Searching among crystals that contain magnesium for a chosen band gap

The task is to pick, from 13 crystals that contain magnesium, a crystal with a band gap of 1.1 eV within 0.2 eV. We calculate the band gap with LDA in SIESTA, one candidate at a time. The geometries used here come from an earlier relaxation with PBEsol.

We already know the mean atomic mass of every candidate, as the table below shows.

| candidate | structure | mean atomic mass (u) |
|---|---|---|
| Mg5CdO6 | Cm | 27 |
| MgAl2O4 | R3m | 20 |
| BaMg2Sb2 | P-3m1 | 86 |
| Sr2MgWO6 | I4/m | 48 |
| Mg4AlInB12 | Immm | 20 |
| MgCd3Te2Se2 | P3m1 | 97 |
| MgBi | WC type | 117 |
| MgGa6Co6 | P6/mmm | 61 |
| MgAl2O4 | spinel | 20 |
| MgSiP2 | Pna2_1 | 29 |
| MgZnO2 | I4_1/amd | 30 |
| MgZnHg2S4 | P3m1 | 77 |
| MgInB2C2 | Pmm2 | 31 |

In earlier results for crystals that contain magnesium, the mean atomic mass and the band gap mostly move in opposite directions, those with a higher mean atomic mass having a smaller band gap. We follow this trend in choosing.

Starting with MgCd3Te2Se2, we obtain 0.3 eV. The value lies below the target, so the next candidate should have a lower mean atomic mass. We choose BaMg2Sb2 (86 u) and obtain 1.0 eV. It matches the target of 1.1 eV, and the search stops with this crystal.